We seek the strain along a shortest lattice vector under uniaxial stress at which Sb2S3 (single layer) attains a mean nearest-neighbour distance of 2.679 Å, within 0.001 Å, using PBEsol calculations in Quantum ESPRESSO. Calculations are, however, available only at 0, +1.2, +2.4 and +4.8 %, so the answer must be drawn from these settings alone.

We begin at +1.2 %, which gives 2.692 Å. As the value is above the target and the direction is not yet known, a second point is taken at 0 %, giving 2.696 Å.

Drawing a straight line through the two most recent results, one expects the target at roughly +5.1 %. At +4.8 %, the nearest available setting, the value is 2.680 Å. The result lies within the tolerance, so no further runs are needed.